Calculations with LDA in Quantum ESPRESSO are used to find the strain along [001] under uniaxial stress at which the minimum direct gap of ZrTiO4 (Cmmm) comes to 2.28 eV, within 0.01 eV. Calculations can be carried out only at the following settings: -1.5, 0, +1.5 and +3 %.

A first run was made at 0 %, giving 2.30 eV.

As the value is too high and the direction could not yet be judged, a second run was carried out at +3 %. A value of 2.25 eV was obtained.

A straight line through the last two runs reaches the target at about +1.2 %. The nearest available setting, +1.5 %, was run next and gave 2.27 eV.

As the target is reached within the tolerance, the search is stopped. Three runs were made in all.